# Locating a crystal with a set volume per atom among crystals that contain arsenic

The volume per atom of 12 crystals that contain arsenic is calculated one candidate at a time, with PBEsol in SIESTA, until one reaches 23.2 Å³ within 0.5 Å³.

Each candidate is listed with its known mean atomic mass:

| candidate | structure | mean atomic mass (u) |
|---|---|---|
| Al2Ga3As4P | Cm | 59.38 |
| Al6As4PN | Pmm2 | 42.21 |
| NbCd2SbAs4 | Pmm2 | 92.40 |
| Al3AsN2 | I-4m2 | 30.65 |
| AlGaAsP | Cm | 50.65 |
| GaIn3AsN3 | Pm | 66.39 |
| Ba2Cu2AsP | P-6m2 | 84.61 |
| AlGa3AsPN2 | Cm | 46.26 |
| In6As5P | Cm | 91.21 |
| Ga4SbAs2P3 | Cm | 64.34 |
| In5As2N3 | I-4m2 | 76.60 |
| Al3AsP2 | I-4m2 | 36.30 |

Within crystals that contain arsenic, earlier results show mean atomic mass and volume per atom mostly rising together, a higher mean atomic mass with a larger volume per atom. This guides the search.

1. For Al3AsP2, the first candidate, the volume per atom is 21.5 Å³.
2. The value lies below the target, so Al6As4PN is chosen for its higher mean atomic mass, 42.21 u. It yields 20.1 Å³.
3. Contrary to the rule of thumb, the result for Al6As4PN moved away from the target, which shows that mean atomic mass is not all that counts. Because the last result is too low, Al2Ga3As4P is chosen next for its higher mean atomic mass, 59.38 u. It yields 22.6 Å³.
4. The last two results, joined by a straight line, suggest a mean atomic mass of about 63.50 u. The nearest candidate still available is Ga4SbAs2P3 at 64.34 u. It gives 23.2 Å³.

This meets the target within the tolerance, so the search ends here with this crystal.